This entry determines the pressure at which CuAgCl2 (R3m) attains a lattice parameter c of 21.6486 Å, within a tolerance of 0.0400 Å. The calculations use PBE and were run in Quantum ESPRESSO 7.5. The available settings are restricted to 0, 1.5, 3 and 6 GPa, and no intermediate values can be computed.

The search begins at 3 GPa, where the value obtained is 21.0142 Å. As the result is too low and its dependence on the setting is not yet known, a second run is carried out at 1.5 GPa. The value obtained is 20.7988 Å.

On a linear estimate from the preceding two runs, the target should be met near 7.4 GPa. The next run is at 6 GPa, the nearest setting available, and gives 21.6407 Å. This value lies within the tolerance, so no further runs are needed.